A minimum direct gap of 1.869 eV, within 0.020 eV, was sought for AlSb (zinc blende) by varying the biaxial strain in the (110) plane. All runs were performed with r2SCAN in the unnamed code. Results can be obtained at -1.5, -0.75, 0, +0.75 and +1.5 %, and at no other settings.

The search was begun at 0 %, where 2.032 eV was obtained. The result exceeds the target. Since one run cannot indicate the direction, a further run was made at -1.5 %, which yielded 2.086 eV.

The direction proved wrong, and a run on the opposite side at +0.75 % gave 1.878 eV. The target of 1.869 eV was thus met within the tolerance, and no further runs were made.